Looking through crystals of space group P2_1 for a given density

We want a crystal with a density of 3.1 g/cm³, give or take 0.3 g/cm³, from a set of 12 crystals of space group P2_1. Each candidate gets its own PBE calculation in SIESTA 5.4.2. The mean atomic mass of each candidate is known in advance and listed here.

\begin{tabular}{lr}
\hline
candidate & mean atomic mass (u) \\
\hline
SiGeO4 & 27.5 \\
SiGe4Sn & 72.9 \\
SiCO4 & 17.3 \\
NiRuSi2 & 54.0 \\
CaLiSiHO4 & 17.5 \\
CoRuSi2 & 54.0 \\
NaCaSiHO4 & 19.5 \\
NiPtSi2 & 77.5 \\
ZnCd3Se4 & 89.8 \\
AlInAsN3 & 43.1 \\
AlInBN3 & 32.4 \\
IrRuSi2 & 87.4 \\
\hline
\end{tabular}

For crystals of space group P2_1, the mean atomic mass and the density have mostly risen together in earlier results. So we pick candidates with that in mind. The first candidate is NaCaSiHO4. Its density comes out at 2.7 g/cm³. The result is too low. We move to AlInBN3, whose mean atomic mass is higher at 32.4 u, and get 5.3 g/cm³. Since the result is too high, we turn to SiGeO4, which has a lower mean atomic mass (27.5 u). It gives 3.2 g/cm³. That fits the target of 3.1 g/cm³. The crystal is found after three runs.